The target is a mean nearest-neighbour distance of 2.019 Å, with a tolerance of 0.030 Å. We compute candidates from 13 crystals that contain tin one after the other, using rVV10 in VASP.

For each candidate we already know the mean atomic mass, given below:

| candidate | mean atomic mass (u) |
|---|---|
| ZnSnO2 (P4/nmm) | 54 |
| Si2GeSn (P3m1) | 62 |
| SnSeS (P-6m2) | 77 |
| GeSnC2 (P-6m2) | 54 |
| GeSnSe2S2 (P3m1) | 69 |
| Ge7SnTe8 (Cm) | 103 |
| Sn3Te5Se (R3) | 119 |
| GeSnSe2 (Pmc2_1) | 87 |
| Sn2SeS (Amm2) | 87 |
| HfSnSeS3 (P3m1) | 79 |
| PtSnSe2S2 (P3m1) | 89 |
| Sn2SeS (Pmn2_1) | 87 |
| Ge7SnTe4 (Cm) | 95 |

The choice follows a trend seen in earlier results for crystals that contain tin. Those with a higher mean atomic mass mostly also have a larger mean nearest-neighbour distance. We start with HfSnSeS3. The calculation gives 2.618 Å. Since the result is too high, we go to a lower mean atomic mass: GeSnC2, at 54 u, gives 2.001 Å. The result lies within the tolerance. We take this crystal as the answer and end the search.